### Searching crystals that contain iridium for a given maximum zone-centre phonon frequency without LO shift

Aim: among 11 crystals that contain iridium, find one with a maximum zone-centre phonon frequency without LO shift of 634 cm⁻¹, within 20 cm⁻¹. Candidates are calculated one by one with MACE-MPA-0 in MACE 0.3.16. The table lists the mean atomic mass of each candidate, which is already known.

```
candidate	mean atomic mass (u)
Pd2IrRuGe2 (P4/nmm)	108.6
CoCuIr4O8 (F-43m)	72.8
CoIrRuW (Pmmm)	134.0
In3Ir2 (P-3m1)	145.8
NaLiIr2O4 (P2/m)	59.8
IrRuO4 (P-42_1m)	59.5
LiAgIr2O6 (R3)	59.5
CoIrMo2 (P3m1)	110.8
NiAgIr6 (P-6m2)	165.0
TaIr3 (Cu3Au type)	189.4
Co4IrSi10 (I4/mmm)	47.3
```

Among crystals that contain iridium, a higher mean atomic mass has mostly gone with a lower maximum zone-centre phonon frequency without LO shift in earlier results. The search uses this as a guide, within crystals that contain iridium.

The search starts with TaIr3, whose maximum zone-centre phonon frequency without LO shift comes out at 167 cm⁻¹.

Too low. The next candidate should have a lower mean atomic mass, so IrRuO4 (59.5 u) is tried. It gives 626 cm⁻¹.

The crystal matches the target of 634 cm⁻¹, so no further crystals need checking.